For InAs (zinc blende), the question is what pressure gives a mean nearest-neighbour distance of 2.6157 Å, within 0.0030 Å. Runs at different settings were calculated in VASP with HSE06. It should be kept in mind that runs are possible only at 0, 1, 2, 3 and 4 GPa.

At 4 GPa, the first calculation gives 2.5911 Å. Because pressure usually brings the atoms closer together, and the value at this point is too low, it makes sense to move to 3 GPa. This run gave 2.6024 Å. A linear estimate from the last two runs gives about 1.8 GPa. The next run is therefore made at 2 GPa, the nearest available setting, and gives 2.6143 Å. This result is close enough to the target of 2.6157 Å, and the search stops after three runs.